# Determination of the strain along [001] under uniaxial stress that gives Co2PdPt (Cmmm) a specified density

The objective is a density of 13.416 g/cm³ for Co2PdPt (Cmmm), to within 0.006 g/cm³, by adjusting the strain along [001] under uniaxial stress. Each run is an EAM calculation in LAMMPS. Only the following settings can be evaluated: -2, -1, 0, +1 and +2 %.

The first run, at 0 %, gives 13.443 g/cm³.

At this stage the result is too high. It is known that stretching a crystal usually lowers its density. The search therefore moves to +1 %, where the value is 13.416 g/cm³. The result agrees with the target of 13.416 g/cm³ within the tolerance, so no further runs are needed.